## Finding the pressure that gives AlRu (CsCl type) a chosen linear thermal expansion coefficient at 300 K

For AlRu (CsCl type), the linear thermal expansion coefficient at 300 K should reach 7.46 ×10⁻⁶/K, within 0.07 ×10⁻⁶/K. The pressure needed is found with PET-OMAD-S in UPET. The choice is limited to 0, 3, 6 and 12 GPa, since runs are possible only there.

The first result, at 0 GPa, is 8.26 ×10⁻⁶/K.

At the first setting, which lies at one end of those available, the value is too high. It follows that the next candidate is 6 GPa. This run gives 7.49 ×10⁻⁶/K.

This meets the target: at 6 GPa the value is 7.49 ×10⁻⁶/K, found after two runs.